We search 8 crystals of space group P3m1 for an effective electron mass of 0.46 mₑ, within 0.01 mₑ. Each candidate needs its own calculation. These use PBE+U in VASP 6.6.1. The table below lists the minimum direct gap of each candidate from earlier calculations.

```
candidate,minimum direct gap (eV)
Zn2TeSe,0.648
ZnPbS2,1.596
MgPb2SeS2,0.756
HgPbS2,0.797
ZnPbSeS,1.617
HgPb2SeS2,0.677
Zn2SeS,1.717
MgPbS2,1.773
```

Earlier results for crystals of space group P3m1 show a trend. Those with a larger minimum direct gap mostly have a larger effective electron mass. We use this to choose the next candidate.

First comes HgPb2SeS2. The calculated effective electron mass is 0.21 mₑ.

The result is below the target. The next candidate should have a larger minimum direct gap. We take ZnPbSeS, whose minimum direct gap is 1.617 eV. It gives 0.47 mₑ.

The value agrees with 0.46 mₑ within the tolerance. So this crystal is the one we wanted.